A target Young's modulus among crystals that contain titanium

Which of these 9 crystals that contain titanium reaches a Young's modulus of 190.99 GPa, within 10.00 GPa? We find out by running r2SCAN+rVV10 in the unnamed code on one candidate after another.

The table lists the volume per atom of each candidate, as known from earlier calculations.

| candidate | structure | volume per atom (Å³) |
|---|---|---|
| TiAl | P4/mmm | 16.0 |
| SrTiO3 | cubic perovskite | 11.8 |
| TiC | rock salt | 10.1 |
| Sr2ZrTiO6 | P4/mmm | 13.0 |
| TiSiS4 | P-4m2 | 22.1 |
| Ca2ZrTiO6 | P4/mmm | 12.6 |
| Mg2ZrTiO6 | P4/mmm | 12.3 |
| TiSnPb2O6 | P4mm | 13.1 |
| HfTiCl8 | P2 | 25.7 |

Among crystals that contain titanium, a larger volume per atom mostly goes with a lower Young's modulus, according to earlier results. That helps us pick the next candidate.

1. We begin with Sr2ZrTiO6, which gives 274.30 GPa.
2. Above the target, so we choose TiAl, whose volume per atom of 16.0 Å³ is larger, and obtain 196.77 GPa.

So this is the crystal we wanted, and the search ends here.